The question is at what share of Hg replaced by Ag the mean nearest-neighbour distance of Li3Hg (Fm-3m) equals 2.7943 Å, give or take 0.0010 Å. Each run is a PBE calculation in VASP. Only a fixed set of settings can be run here: 0, 25, 50, 75 and 100 %.

At 25 %, the result is 2.8104 Å. That is too high. One run alone does not tell which way to go, so the next is at 0 %. It gives 2.8285 Å. A straight line through the last two runs reaches the target at about 47 %. The nearest available setting is 50 %, which gives 2.8074 Å. The linear estimate from the last two runs is about 81 %. The closest available setting is 75 %, and it gives 2.7948 Å. That matches 2.7943 Å within the tolerance, so no more runs are needed.

All runs described above, in the order they were made:

| share replaced (%) | mean nearest-neighbour distance (Å) |
|---|---|
| 25 | 2.8104 |
| 0 | 2.8285 |
| 50 | 2.8074 |
| 75 | 2.7948 |